Selecting among films with (111) faces by electron affinity

Which of 11 films with (111) faces has an electron affinity of 4.3 eV, within 0.2 eV? To answer this, the electron affinity is calculated for one candidate at a time with PBEsol in Quantum ESPRESSO 7.5. Previous calculations give the band gap for each of the candidates. These values are set out in the table that follows.

| candidate | crystal structure | film | band gap (eV) |
|---|---|---|---|
| Cs2SnI6(111) | Fm-3m | 13.3 Å | 0.25 |
| Na2Li8O5(111) | – | 13 Å, Na at the surface | 0.18 |
| Li2S(111) | antifluorite | 6.6 Å | 3.55 |
| Si(111) | diamond | 15.8 Å, H-capped | 0.78 |
| Cs2GeCl6(111) | Fm-3m | 11.8 Å | 2.31 |
| Ag2O(111) | Pn-3m | 8.2 Å | 0.57 |
| Ge3F(111) | – | 10 Å, H-capped, F at the surface | 0.17 |
| Rb2Se(111) | antifluorite | 4.6 Å | 1.73 |
| Ge4Br(111) | – | 13 Å, H-capped, Br at the surface | 0.16 |
| Sn(111) | diamond | 3.8 Å, H-capped | 0.66 |
| Si3Cl(111) | – | 9 Å, H-capped, Cl at the surface | 0.81 |

The choice is guided by earlier results for films with (111) faces: within that group, those with a larger band gap mostly show a smaller electron affinity.

Beginning with Ge4Br(111), the result is 5.3 eV.

Since the result exceeds the target, Si(111) is chosen next for its larger band gap of 0.78 eV. Its value is 3.9 eV.

A straight line through the last two results puts the target at a band gap of about 0.60 eV. Of the candidates left, Ag2O(111) comes closest (0.57 eV), and it gives 4.6 eV.

Joining the last two results by a straight line gives a band gap of about 0.66 eV for the target. Sn(111), with 0.66 eV, is the closest of those remaining and gives 4.3 eV.

The search therefore ends here, after four runs, with this crystal as the answer.